## A search over films with (100) faces for a set ionisation energy

This example searches among 14 films with (100) faces. The goal is an ionisation energy of 5.6 eV, within 0.1 eV. Each run calculates one candidate with PBEsol in the unnamed code. Start with what is known. Earlier calculations give the following band gaps for the candidates.

\begin{tabular}{lrrr}
\hline
candidate & crystal structure & film & band gap (eV) \\
\hline
Zr5Ti5Se2O18(100) & – & 10 Å, Se at the surface & 2.1 \\
Al2In2S5O(100) & C2 & 4.5 Å & 0.7 \\
GaAlN2(100) & P-4m2 & 7.9 Å & 1.8 \\
KLaTi2O6(100) & I-42m & 10.9 Å & 2.4 \\
Al3In2P5(100) & Imm2 & 6.0 Å & 0.6 \\
CuSbS2(100) & Pnma & 9.0 Å & 0.3 \\
In5As4P(100) & I-4 & 9.6 Å & 0.9 \\
CsAg3S2(100) & C2/m & 21.9 Å & 0.4 \\
Mg2ZnCd2S5(100) & Imm2 & 8.0 Å & 2.2 \\
CuBiS2(100) & Pnma & 12.3 Å & 0.3 \\
Sc4AlN5(100) & I4/m & 13.9 Å & 0.4 \\
Cd2SiSnP4(100) & I-4 & 5.8 Å & 1.0 \\
Mg2ZnCdSe4(100) & I-42m & 14.8 Å & 0.6 \\
Mg2InCuS4(100) & I-42m & 11.2 Å & 1.2 \\
\hline
\end{tabular}

Among films with (100) faces, a larger band gap mostly goes with a higher ionisation energy. This is known from earlier results, and it guides our choice. Start with KLaTi2O6(100). Its ionisation energy is 6.2 eV. The result lies above the target. So we turn to GaAlN2(100), which has a smaller band gap of 1.8 eV. Its value is 5.6 eV. This is the crystal sought. We found it after two runs.